For Ni2PtIrSi4 (Pm), the biaxial strain in the (100) plane yielding an in-plane stress of 3.086 GPa to within 0.700 GPa is sought. MACE-MPA-0 calculations with MACE 0.3.16 are used for this purpose. Runs could be performed at -2.4, -1.2, +1.2 and +2.4 % only.

An initial run at -2.4 % yields -7.229 GPa.

The current value was too low. Given that more stretching needs more tensile stress, a run at +1.2 % was carried out, and 3.149 GPa was found. The target of 3.086 GPa is thus met within the tolerance, and no further runs were required.